# Finding the thickness of a film with (11-20) faces that sets the surface energy of LiAlS2 (P3m1)

We wish to know the thickness of a film with (11-20) faces at which the surface energy of LiAlS2 (P3m1) comes to 0.316 J/m², give or take 0.004 J/m². Calculations with PET-MAD-S 1.6, carried out in UPET, will settle the question. It should be borne in mind that the computations are limited to 5.6, 7.5, 9.4 and 11.3 Å.

The first run, at 9.4 Å, gives 0.343 J/m².

Too high so far. To learn which way the value moves, we add a run at 7.5 Å, which yields 0.347 J/m².

This was a step in the wrong direction. A run at 11.3 Å, on the other side, returns 0.318 J/m².

This meets the target of 0.316 J/m² within the tolerance, and the search ends after three runs.